This search looks for the biaxial strain in the (001) plane that brings the minimum direct gap of Sr2HfTiO6 (P4mm) to 2.71 eV within 0.01 eV, using Quantum ESPRESSO with PBEsol. You can choose from 0, +1.5, +3 and +4.5 %. Other settings cannot be run.

We start at +4.5 % and get 2.51 eV. With the first run at the end of the range already too low, every remaining candidate lies on one side. The workflow picks +3 % and obtains 2.57 eV. The last two results, joined by a straight line, point to about -0.5 %. Running at the nearest available setting, 0 %, gives 2.71 eV. That is close enough to 2.71 eV, and the search ends after three runs.